**Selection among crystals of three elements by maximum zone-centre phonon frequency without LO shift**

Which of 10 crystals of three elements has a maximum zone-centre phonon frequency without LO shift of 216.97 cm⁻¹, within 20.00 cm⁻¹, is determined by calculating the maximum zone-centre phonon frequency without LO shift of one candidate at a time with r2SCAN+rVV10 in VASP. Values of mean nearest-neighbour distance for the candidates, as obtained in earlier calculations, are collected below.

| candidate | mean nearest-neighbour distance (Å) |
|---|---|
| SiSnC2 (R3m) | 1.822 |
| ScInN2 (R-3m) | 2.273 |
| W2TeSe3 (P3m1) | 2.570 |
| GeSb2Te4 (R3m) | 2.970 |
| MoSnS4 (P2/m) | 2.443 |
| HfIN (R-3m) | 2.434 |
| TiBrN (Pmmn) | 2.201 |
| Bi2Te2S (R-3m) | 3.019 |
| ScPdSb (half-Heusler) | 2.741 |
| WSnS4 (P-6m2) | 2.495 |

Among crystals of three elements, a larger mean nearest-neighbour distance has in earlier results mostly gone with a lower maximum zone-centre phonon frequency without LO shift, and the choice is made accordingly.

Starting with TiBrN, the calculated maximum zone-centre phonon frequency without LO shift is 663.62 cm⁻¹.

As the result lies above the target, GeSb2Te4 is chosen next for its larger mean nearest-neighbour distance of 2.970 Å. It yields 182.86 cm⁻¹.

As the result lies below the target, ScPdSb is chosen next for its smaller mean nearest-neighbour distance of 2.741 Å. It yields 217.88 cm⁻¹.

This meets the target within the tolerance, and the crystal sought is thus identified.